### The strain along [001] under uniaxial stress needed for a chosen volume per atom in TiNiSi2 (P4/mmm)

Target: a volume per atom of 12.485 Å³ for TiNiSi2 (P4/mmm), with a tolerance of 0.008 Å³. We vary the strain along [001] under uniaxial stress and calculate each case with PBEsol in VASP. Only 0, +1, +2 and +3 % are possible settings for a run here.

We start at +3 % and get 12.595 Å³. The value so far is too high. Since stretching a crystal usually gives it more volume, the next setting to try is +1 %, and it gives 12.486 Å³. That is within the tolerance, so the search stops here.